Dependence of the lattice parameter a of Zr3Ti5Si8 (Pmm2) on pressure

The aim is to find the pressure for which Zr3Ti5Si8 (Pmm2) has a lattice parameter a of 3.682 Å, to within 0.002 Å. Calculations with r2SCAN, carried out in VASP 6.6.1, serve this purpose. Only the settings 0, 2, 4 and 6 GPa are accessible to calculation.

The search begins at 0 GPa, where the result is 3.694 Å.

It is known that pressure usually shortens the lattice parameters. As the value at this stage is too high, the search proceeds to 4 GPa, which gives 3.671 Å.

Drawing a straight line through the two most recent runs gives an estimate of about 2.1 GPa. Of the available settings, 2 GPa lies nearest, and the run there gives 3.682 Å.

This value lies within the tolerance, and the search concludes.